# Selecting among crystals that contain sulfur by volume per atom

The search covers 10 crystals that contain sulfur for a volume per atom of 21.2 Å³ ± 0.5 Å³. Each candidate is calculated separately with PET-OMat-S in UPET 0.3.1. Candidates and their mean atomic mass, known beforehand:

```
candidate          mean atomic mass (u)
K2Ge2CS (P3m1)                     44.6
Zn6SeS5 (P-4m2)                    52.6
Sn2TeS (R-3m)                      99.3
MgCd2SeS2 (P3m1)                   65.4
InCo3PbS2 (R-3m)                   80.4
Cd6Te5S (Cm)                      112.0
Na2V3TeS6 (P-62m)                  43.2
ZrSnSe2S2 (Cmmm)                   72.0
Pb5Se2S3 (R-3m)                   129.0
NiS (R3m)                          45.4
```

In earlier results for crystals that contain sulfur, the mean atomic mass and the volume per atom mostly rise together. A candidate with a higher mean atomic mass is therefore expected to have a larger volume per atom.

Starting with ZrSnSe2S2, the calculated volume per atom is 25.6 Å³. The value is too high. Zn6SeS5, whose mean atomic mass is lower at 52.6 u, gives 20.7 Å³. That meets the target within the tolerance. This crystal is the one sought, and the search ends here.